To find the pressure at which the band gap of SnO2 (rutile) is 1.09 eV, within 0.04 eV, I ran a series of calculations with PBE in FLEUR. The crystal structures themselves had been relaxed beforehand with PBEsol. Runs are possible only at 0, 4, 8 and 12 GPa, so that is the set of settings to choose from.

I started at 0 GPa and got 0.98 eV.

Since the starting run sat at the extreme end of the range and its result was already too low, the search could only move the other way. I tried 8 GPa next and got 1.39 eV.

On a straight line through the previous two points the target falls at about 2.1 GPa. Taking the nearest setting, 4 GPa, gave 1.19 eV.

No setting reached the target in the end. 0 GPa and 4 GPa are neighbours among the available settings, and 1.09 eV lies between their results, yet neither result falls within the tolerance. The closer of the two is 4 GPa, with 1.19 eV, and a straight line between them reaches the target at about 2.1 GPa.